### The volume per atom of AlIn3O6 (R3) as a function of share of In replaced by Ga: locating the target

For AlIn3O6 (R3), we are looking for the share of In replaced by Ga that gives a volume per atom of 11.6 Å³ within 0.1 Å³. Each run is a PBEsol calculation in ABINIT 10.8.3. We can carry out the calculations at 0, 33.3, 66.7 and 100 %, and at no other settings.

Starting from 66.7 %, we get 10.1 Å³. Too low so far. To see which way the value moves, we ran a second point at 0 % and got 11.6 Å³. This is close enough to the target of 11.6 Å³, and we stop after two runs.